**A target density among crystals that contain silicon**

We want to find, among 12 crystals that contain silicon, a crystal whose density is 3.210 g/cm³, allowing 0.100 g/cm³. The density is calculated for one candidate after another with PET-OMat-S+D3(BJ) in UPET. The mean atomic mass is already known for each candidate, as listed below.

| candidate | structure | mean atomic mass (u) |
|---|---|---|
| Zr3SiGe2N8 | C2 | 40 |
| Si3SnC4 | P-43m | 31 |
| SiC | P6_3/mmc | 20 |
| Zn2SiGeSe6 | R3 | 71 |
| SiGePb2N4 | P3m1 | 71 |
| Zr3Si3N8 | C2 | 34 |
| GeSiC2 | P6_3mc | 31 |
| MgCdCu4Si2Se8 | Pm | 67 |
| Zn2SiGeP4 | Pc | 44 |
| ZrSiTe | P4/nmm | 82 |
| Mg3SiSn2N6 | P31m | 35 |
| SiGeO4 | Cmmm | 27 |

In earlier results for crystals that contain silicon, the mean atomic mass and the density mostly rise together: a higher mean atomic mass tends to come with a higher density. This informs which candidate we take. We start with SiGePb2N4, which gives 7.584 g/cm³. Since the value is too high, we pick a candidate with a lower mean atomic mass. That is SiGeO4, at 27 u, which yields 5.232 g/cm³. The result exceeds the target. Next comes SiC, with a lower mean atomic mass of 20 u, and it gives 2.214 g/cm³. After three runs, the search ends without a match. Going by the results so far and the rule we used to guide the search, the crystal we want should have a mean atomic mass between 20 u and 27 u. None of the untried candidates lies in that interval. The closest result was that of SiC, at 2.214 g/cm³.